## Screening crystals that contain hafnium for a target effective electron mass

Which of 11 crystals that contain hafnium has an effective electron mass of 0.818 mₑ, within 0.040 mₑ? I calculate the effective electron mass with PBEsol in SIESTA, one candidate at a time. Before these calculations, I relaxed the crystal structures with PBE. The table gives the minimum direct gap of each candidate, taken from earlier calculations.

| candidate | structure | minimum direct gap (eV) |
|---|---|---|
| SrCaHf2O6 | Pmm2 | 3.931 |
| Hf2Si3C5 | P3m1 | 1.117 |
| Hf5GeN8 | I-4 | 1.879 |
| SrLiLaHf3O9 | P3m1 | 3.484 |
| Zr3Hf2O10 | C2/m | 3.486 |
| HfSnPb2O6 | Pmm2 | 1.976 |
| HfZnO3 | R3c | 3.456 |
| SrCaHf2O6 | I-42m | 4.079 |
| Zr6HfGeO16 | C2 | 4.091 |
| Hf3SnO8 | Pmm2 | 2.523 |
| Hf3Ge3N8 | P-6 | 1.277 |

I choose the next candidate using a trend seen earlier for crystals that contain hafnium: where the minimum direct gap is larger, the effective electron mass is mostly larger as well.

My first run is for Hf2Si3C5, and the result is 0.591 mₑ. That is too low, so I take a crystal with a larger minimum direct gap next: HfSnPb2O6, whose minimum direct gap is 1.976 eV. It gives 0.434 mₑ. The rule of thumb fails for HfSnPb2O6: its result is further from the target. So the minimum direct gap does not settle it, and I keep searching. Since the result lies below the target, we turn to a crystal with a larger minimum direct gap, namely HfZnO3 (3.456 eV), which yields 0.374 mₑ. With HfZnO3 the result went the wrong way, which shows that the minimum direct gap is not the only factor. I carry on. To raise the value, SrCaHf2O6 (I-42m) (minimum direct gap 4.079 eV, so larger) is tried: 0.796 mₑ. With this crystal the search is complete after four runs.